On the choice of biaxial strain in the (0001) plane that gives W2MoO9 (P-3m1) a desired mean nearest-neighbour distance

For W2MoO9 (P-3m1), the aim is to find the biaxial strain in the (0001) plane at which the mean nearest-neighbour distance comes to 1.907 Å within 0.001 Å. Calculations with PBEsol, carried out in VASP 6.6.1, settle the matter. At our disposal are runs at the settings -0.75, 0, +0.75 and +1.5 % and at no others, and it is within this set that the answer has to be found.

The search opens with a run at 0 %, which gives 1.899 Å. It is known that stretching a crystal usually moves its atoms apart. With the current value too low, this fixes the side on which the search must continue, and the run with +0.75 % returned 1.903 Å. Drawing a straight line through the last two points, one expects the target near +1.50 %. The run at +1.5 %, the nearest setting to this, yields 1.907 Å. This meets the target 1.907 Å within the tolerance, which concludes the search after three runs.